Searching crystals that contain oxygen for a chosen shear modulus

The task is to find a crystal with a shear modulus of 89 GPa, within 3 GPa. There are 12 crystals that contain oxygen to choose from. We calculate them one by one with PBEsol in VASP.

The table shows the formation energy for each candidate. These values come from earlier calculations.

```json
[
  {"candidate": "BPS3O", "structure": "P1", "formation energy (eV/atom)": -0.75},
  {"candidate": "CsCdP3O6", "structure": "R3", "formation energy (eV/atom)": -1.78},
  {"candidate": "Ba2CaMoO6", "structure": "Fm-3m", "formation energy (eV/atom)": -2.80},
  {"candidate": "InNO3", "structure": "R3m", "formation energy (eV/atom)": -0.57},
  {"candidate": "MgSiO3", "structure": "R32", "formation energy (eV/atom)": -2.77},
  {"candidate": "HfSn2O6", "structure": "I4/mmm", "formation energy (eV/atom)": -2.22},
  {"candidate": "Mg3ZnGe2O8", "structure": "P-3m1", "formation energy (eV/atom)": -2.16},
  {"candidate": "Ti3GeN4O2", "structure": "P1", "formation energy (eV/atom)": -1.57},
  {"candidate": "HfSnO4", "structure": "P-42_1m", "formation energy (eV/atom)": -2.67},
  {"candidate": "BaMgAg2P2O8", "structure": "P-3m1", "formation energy (eV/atom)": -2.17},
  {"candidate": "LuNbSi2O8", "structure": "I-4m2", "formation energy (eV/atom)": -3.06},
  {"candidate": "CdAl2O4", "structure": "Imma", "formation energy (eV/atom)": -2.35}
]
```

The formation energy helps us here. In earlier results for crystals that contain oxygen, crystals with a higher formation energy mostly had a lower shear modulus.

The search begins with Mg3ZnGe2O8, which gives 48 GPa. The result is too low. A crystal with a lower formation energy should help. We choose LuNbSi2O8, at -3.06 eV/atom, and get 103 GPa. The straight line through the last two results reaches the target at a formation energy of about -2.83 eV/atom, and Ba2CaMoO6 (-2.80 eV/atom) is closest among those left. It gives 67 GPa. After three runs, the search stops. The results and the search rule point to a formation energy between -3.06 eV/atom and -2.80 eV/atom. None of the remaining candidates lies there. The nearest value came from LuNbSi2O8: 103 GPa.